## Share of Cs replaced by Rb required for a target Debye temperature in CsH (rock salt)

Sought: the share of Cs replaced by Rb that gives CsH (rock salt) a Debye temperature of 202.0 K ± 3.0 K. Method: PET-OMAD-S. Program: UPET 0.3.1. Calculations are available only at 0, 25, 50, 75 and 100 %.

Starting at 50 %, the value obtained is 171.0 K. Too low, and with a single point the direction is undetermined. A second run at 100 % yields 202.2 K. This is within the tolerance of the target, and the search ends.